**Tuning the mean nearest-neighbour distance of YScAlN3 (Imm2) by biaxial strain in the (010) plane**

At which biaxial strain in the (010) plane does the mean nearest-neighbour distance of YScAlN3 (Imm2) equal 2.15 Å, within 0.01 Å? PBEsol calculations in VASP are used to answer this. Runs are available at -3, -2, -1 and 0 % and at no intermediate or further settings.

At -2 %, the first calculation gives 2.11 Å. The result so far is too low. Since stretching a crystal usually moves its atoms apart, the next run used -1 %, which gave 2.13 Å.

A linear estimate based on the last two runs gives 0.0 %. This is rounded to the nearest available setting, 0 %, which gives 2.15 Å. This is within the tolerance, so the search ends after three runs.